## Which of the crystals that contain aluminium meets a maximum atomic spin moment target

Of 12 crystals that contain aluminium, which reaches a maximum atomic spin moment of 1.79 μB (tolerance 0.20 μB)? Each candidate is calculated in turn with PBE+U in VASP. Volume per atom of each candidate, from earlier calculations:

| candidate | structure | volume per atom (Å³) |
|---|---|---|
| Eu2Al6AgSi4 | R-3m | 21.36 |
| EuMnAl2Ga | Pnma | 19.79 |
| GdAl4Ni | Cmcm | 17.51 |
| GdAlOs2C | Cmcm | 16.22 |
| EuZnAl | Pnma | 23.54 |
| Gd3Al2P4 | C2/c | 21.42 |
| Gd5Al2Ga | I4/mcm | 27.43 |
| SrCrAlO4 | C2 | 15.14 |
| Gd2AlRu | P6_3cm | 22.80 |
| Ca2AlFeO5 | Ima2 | 12.32 |
| GdMn4Al4In4 | I4/mmm | 17.75 |
| TiAl2Ni3O8 | Pmc2_1 | 10.53 |

For crystals that contain aluminium, volume per atom and maximum atomic spin moment have mostly risen together in earlier results: a larger volume per atom, a larger maximum atomic spin moment. Candidates are picked accordingly.

First candidate: Gd5Al2Ga, with a maximum atomic spin moment of 7.05 μB. The result is too high. The next candidate is Ca2AlFeO5, with a smaller volume per atom of 12.32 Å³. It gives 4.21 μB. A smaller volume per atom should lower the result. Candidate TiAl2Ni3O8 (10.53 Å³) gives 1.78 μB. This crystal is the one sought. Search complete.